We look for the biaxial strain in the (001) plane that brings the volume per atom of HfO2 (P4_2/nmc) to 10.55 Å³, within 0.02 Å³, using rSCAN calculations in VASP. Runs are possible only at the following settings: -3, -2, -1 and 0 %.

The first run, at -1 %, gives 10.72 Å³.

So far the value is too high, and stretching a crystal usually gives it more volume. Hence the next run uses -2 %. Result: 10.56 Å³. The target 10.55 Å³ is met within the tolerance, and the search ends.